This section determines, by PET-OMAD-S calculations in UPET 0.3.1, the share of Ga replaced by Al that brings the volume per atom of GaCuS2 (R-3m) to 18.93 Å³ with a tolerance of 0.04 Å³. Only the settings 0, 33.3, 66.7 and 100 % are available for these runs.

A first calculation at 33.3 % returns 18.69 Å³.

That is too low, but which way to go is not yet known from one run. A trial at 66.7 % gives 18.45 Å³.

The change was in the wrong direction. A run on the opposite side, at 0 %, gives 18.94 Å³.

That lies within tolerance of the target of 18.93 Å³, and the search stops after three runs.

By interpolation between the calculated points, the value would equal 18.93 Å³ at roughly 1.3 %.